A crystal with a volume per atom of 23.13 Å³, within 0.40 Å³, was sought among 9 crystals that contain bismuth. The volume per atom was calculated for one candidate after another with MACE-MPA-0 in MACE 0.3.16. Below, each candidate is given with its mean atomic mass, which was known in advance.

| candidate | structure | mean atomic mass (u) |
|---|---|---|
| Ca2TaBiO6 | I4/m | 57 |
| Y2BiO2 | I4/mmm | 84 |
| ScBiO3 | R32 | 60 |
| NaRu2BiO6 | P4/mmm | 53 |
| CuAuSnBi | P2/m | 147 |
| KZr2BiO6 | I-42m | 53 |
| NbBiH2O6 | R-3 | 40 |
| GaBiO3 | R-3c | 65 |
| Gd4BiSbC4 | P4/mmm | 101 |

The candidates were chosen with the help of earlier results for crystals that contain bismuth, in which a higher mean atomic mass mostly goes together with a larger volume per atom.

1. The search was started with NaRu2BiO6, which gave 12.37 Å³.
2. Too low a result was obtained, and the next candidate, CuAuSnBi, was picked for its higher mean atomic mass of 147 u. Its result is 22.87 Å³.

This crystal is therefore the one that was looked for, and the search was ended there.